The uniaxial stress of Si2GeC (R3m) is to be brought to -8.16 GPa, within 0.70 GPa. The required strain along [0001] under uniaxial stress is found by runs with r2SCAN+rVV10, done in the unnamed code. Only the settings -3, -1.5, +1.5 and +3 % are available for runs.

A first run at +3 % gives 5.74 GPa. +1.5 % is chosen next. The reason is that the current value is too high and more stretching needs more tensile stress. The run at +1.5 % gives 3.10 GPa.

The target is approached but not reached. A run further on, at -3 %, gives -8.33 GPa. With this, the tolerance is met after three runs. No further runs are made.